# Memo: pressure needed to reach a target lattice parameter a for La4Ni3O8 (I4/mmm)

To find the pressure that brings the lattice parameter a of La4Ni3O8 (I4/mmm) to 3.872 Å (within 0.002 Å), a series of PBEsol calculations was run in VASP 6.6.1. Runs are available only at 0, 2, 4, 6 and 8 GPa.

A first calculation at 0 GPa returns 3.898 Å. Current result: too high. It is known that pressure usually shortens the lattice parameters. That points to 4 GPa, which gives 3.872 Å. This lies within tolerance of the target of 3.872 Å, and the search ends after two runs.